# Search among germanium vacancies for a target defect formation energy

Search over 15 germanium vacancies for a defect formation energy of 8.2 eV, within 0.4 eV. Method: PBEsol. Program: VASP. One candidate per run. Outward shift of the neighbours for each candidate, from earlier calculations:

| candidate | crystal structure | defect | mean outward shift of neighbours (Å) |
|---|---|---|---|
| Ge2SnS3 | P3m1 | Ge vacancy (site 1 of 2), cell of 23 atoms | 0.1 |
| GeC | R3m | Ge vacancy (site 4 of 5), cell of 29 atoms | 0.2 |
| GeSnO4 | Cmmm | Ge vacancy, cell of 23 atoms | 0.1 |
| Si2GeC | Cmm2 | Ge vacancy (site 2 of 2), cell of 31 atoms | -0.5 |
| MoSiGe | I4mm | Ge vacancy, cell of 26 atoms | 0.0 |
| Cr6CdGe | Pm-3 | Ge vacancy, cell of 31 atoms | -0.1 |
| Ge3Sn2Te2Se3 | Cm | Ge vacancy (site 1 of 3), cell of 29 atoms | 0.0 |
| PbGeO3 | cubic perovskite | Ge vacancy, cell of 39 atoms | 0.1 |
| SiGe2Sn3 | P3m1 | Ge vacancy (next to 1 Ge and 3 Sn), cell of 23 atoms | -0.5 |
| Si6GeSn | P-42m | Ge vacancy, cell of 31 atoms | -0.3 |
| Ti3Co3SiGe2 | P-6 | Ge vacancy (next to 6 Co and 3 Ti), cell of 26 atoms | -0.2 |
| Si3Ge3N8 | Cc | Ge vacancy (site 3 of 3), cell of 27 atoms | 0.3 |
| Ge2SiN4 | Cc | Ge vacancy (site 2 of 2), cell of 27 atoms | 0.1 |
| YTaGe2O8 | I-4m2 | Ge vacancy (site 2 of 2), cell of 35 atoms | 0.1 |
| LiPd2Ge | Heusler | Ge vacancy, cell of 31 atoms | 0.0 |

Earlier results for germanium vacancies show that a larger outward shift of the neighbours mostly goes with a higher defect formation energy. This guides the choice.

The first candidate is the Ge vacancy in Ti3Co3SiGe2. Its defect formation energy is 2.8 eV.

That is too low. So the next candidate has a larger outward shift of the neighbours: the Ge vacancy in Ge2SnS3, with 0.1 Å. It gives 0.4 eV.

The Ge vacancy in Ge2SnS3 goes against the rule of thumb. Its result is further from the target. The outward shift of the neighbours alone does not decide. The search continues. Result too low. Next candidate the Ge vacancy in Si3Ge3N8, outward shift of the neighbours 0.3 Å, larger than before. Result 8.4 eV.

This is the crystal searched for. The search ends.